**Adjusting thickness of a film with (11-20) faces to reach a set band gap for Cd2TeSe (R3m)**

Search over the thickness of a film with (11-20) faces for Cd2TeSe (R3m), target band gap 2.071 eV, tolerance 0.040 eV. Method HSE06@PBE, program GPAW 26.7.0. The structures used here were first relaxed with PBEsol. Settings that can be run are limited to 4.5, 6.7, 8.9 and 11.1 Å.

The first calculation, at 11.1 Å, yields 1.884 eV. The starting setting was the end of the available range, and its value was too low. The search can move in one direction only. Next: 6.7 Å, giving 2.165 eV. The target lies between the results at 6.7 Å and 11.1 Å. Next run at 8.9 Å, between them: 2.066 eV. The target was 2.071 eV, and this result is within tolerance. Done.

The table gives every run in order of execution.

\begin{tabular}{lr}
\hline
thickness (Å) & band gap (eV) \\
\hline
11.1 & 1.884 \\
6.7 & 2.165 \\
8.9 & 2.066 \\
\hline
\end{tabular}